The search covers 10 crystals of three elements, with the goal of a minimum direct gap of 1.44 eV to within 0.10 eV. Candidates are calculated one by one with r2SCAN as implemented in VASP.

The following table summarizes the formation energy of the candidates, as obtained in earlier calculations.

| candidate | structure | formation energy (eV/atom) |
|---|---|---|
| LuNbO4 | Cmmm | -3.34 |
| BiOF | P4/nmm | -1.97 |
| SrSnO3 | Pnma | -2.52 |
| Cd6TeS5 | C2 | -0.74 |
| LiAlO2 | Pna2_1 | -3.03 |
| LuAl3C3 | P6_3/mmc | -0.53 |
| Zn3Te2Se | Imm2 | -0.65 |
| Ag3SnP7 | P2_1/m | -0.09 |
| GaAl3N4 | R-3m | -1.18 |
| LaAlO3 | I4/mcm | -3.69 |

For crystals of three elements, earlier results show a general trend: where the formation energy is higher, the minimum direct gap is mostly smaller. This trend guides the choice.

The first calculation is made for LaAlO3 and yields 4.16 eV. The value exceeds the target. The next choice is BiOF, which has a higher formation energy of -1.97 eV/atom, and the calculation gives 3.72 eV. The result lies above the target, so the search turns to Ag3SnP7, whose formation energy of -0.09 eV/atom is higher. Its calculated value is 0.88 eV. From the last two results, a linear estimate puts the target at a formation energy of about -0.46 eV/atom. The best match among the remaining candidates is LuAl3C3, with -0.53 eV/atom. It gives 1.47 eV. Since this result is within the tolerance of the target value, the search among the candidates is complete.